We search 13 crystals that contain sulfur for a maximum zone-centre phonon frequency without LO shift of 379 cm⁻¹ within 10 cm⁻¹, computing one candidate at a time with PBEsol in the unnamed plane-wave code. Earlier calculations give the volume per atom for every candidate. We collect these values in the following table.

```
candidate     structure  volume per atom (Å³)
NbAgS3              R3c                19.625
LiInS2           Pna2_1                22.468
CdAg2GeSe2S2       Fmm2                23.915
Zn6Te3SeS2         P31m                23.964
Sr2VReS6          Fm-3m                20.080
Cd2SeS            I-42d                26.343
ScNbS4              I-4                26.935
Ga2CS          P6_3/mmc                12.964
Hg6Te3Se2S         P3m1                31.036
Zn2Hg2TeS3         P3m1                24.152
Be4HgSe4S          Imm2                18.298
LaNbS4             C2/c                22.631
Hg3SeS2           P-3m1                21.083
```

Among crystals that contain sulfur, those with a larger volume per atom mostly have a lower maximum zone-centre phonon frequency without LO shift in earlier results, and this guides our choice. The first candidate is Cd2SeS, and its maximum zone-centre phonon frequency without LO shift comes out as 277 cm⁻¹. That is too low, so the next candidate has a smaller volume per atom: LiInS2, with 22.468 Å³. It gives 382 cm⁻¹. The value is close enough to 379 cm⁻¹, so this crystal is the answer.